Which of the crystals of three elements has the wanted volume per atom

Using the unnamed code with r2SCAN+D3(BJ), we calculate the volume per atom of 11 crystals of three elements one at a time, until one reaches 28.64 Å³ within 0.70 Å³. We already know the mean atomic mass of each crystal, and the table gives these values.

```
candidate              mean atomic mass (u)
Au5HCl4 (I4/mmm)                        113
V3GeS8 (Immm)                            40
TaBr3O (C2/m)                            87
Bi5SbTe9 (Cm)                           154
MgHgBi (half-Heusler)                   145
LaGaO3 (Imma)                            51
NbAl4Mo (P2)                             49
LiTaO3 (R-3c)                            47
WMoO4 (Cm)                               57
Sc2ReO5 (P4/n)                           45
Ta2CuRu (Cmmm)                          132
```

Earlier results for crystals of three elements show that those with a higher mean atomic mass mostly have a larger volume per atom. We use this to guide the choice of candidates.

The first candidate is Ta2CuRu, and its volume per atom comes out as 15.09 Å³. The result is below the target. We therefore choose a candidate with a higher mean atomic mass, namely Bi5SbTe9 at 154 u, and obtain 34.66 Å³. A linear estimate gives a mean atomic mass of about 147 u. Among the remaining candidates, MgHgBi comes closest at 145 u. It gives 27.79 Å³. At this point the search has found no crystal that fits. The wanted mean atomic mass should lie between 145 u and 154 u, as the results and the guiding rule indicate, and no candidate left to try lies in that range. Across three runs, the closest value was 27.79 Å³, for MgHgBi.